This section seeks, among 11 films that contain titanium, one whose density of states near the Fermi level is 0.358 states/eV per atom within 0.030 states/eV per atom. Each candidate is calculated in turn with r2SCAN in GPAW.

From earlier calculations, the mean nearest-neighbour distance is available for every candidate. These values appear in the table that follows.

```
candidate,crystal structure,film,mean nearest-neighbour distance (Å)
Ti2Rh2BiAs(110),–,"8 Å, Bi at the surface",2.51
Ti2AlCu(110),Pmmm,4.6 Å,2.58
TiTaSi4(110),F222,8.3 Å,2.51
TiCu2(001),Cmcm,8.7 Å,2.55
Ti2SiGe(100),Pmn2_1,7.3 Å,2.49
Ti3Ta2(0001),–,"12 Å, Ta at the surface",2.88
TiAl(101),P4/mmm,9.2 Å,2.77
TiCoSiGe(100),Pmn2_1,3.8 Å,2.35
Ti2Al3B10(10-11),–,"10 Å, Ti at the surface",1.90
TiMo(010),Cmmm,6.9 Å,2.67
ZrTiSi2Ge2(100),C2,6.6 Å,2.60
```

Among films that contain titanium, a larger mean nearest-neighbour distance has mostly gone with a higher density of states near the Fermi level in earlier results, and the choice of candidates follows this.

A first calculation for TiMo(010) yields 1.179 states/eV per atom.

To bring the value down, the next candidate is TiCoSiGe(100), whose mean nearest-neighbour distance is smaller at 2.35 Å. The result is 1.046 states/eV per atom.

Since the value is too high, a crystal with a smaller mean nearest-neighbour distance is chosen next. This is Ti2Al3B10(10-11), with 1.90 Å, and it gives 0.353 states/eV per atom.

Since the result is close enough to the target of 0.358 states/eV per atom, this is the crystal sought, found after three runs.